Using UPET with PET-OMat-S, we change the biaxial strain in the (10-10) plane for CuAgAu3Sn3 (P3m1) until its density lies within 0.01 g/cm³ of 10.46 g/cm³. You can run the calculation at -3, -1.5, 0, +1.5 and +3 %, but at no other setting.

The run at 0 % comes first and returns 10.57 g/cm³.

So far the result is too high, and stretching a crystal usually lowers its density. The search therefore moves to +1.5 % and obtains 10.51 g/cm³.

A straight line through the last two results points to roughly +2.7 %. We take +3 %, the nearest setting available, and get 10.44 g/cm³.

The search ends without a match. +1.5 % and +3 % are adjacent settings whose results bracket 10.46 g/cm³, but neither is within the tolerance. Closest: +3 %, giving 10.44 g/cm³. A straight line between the two reaches the target near +2.6 %.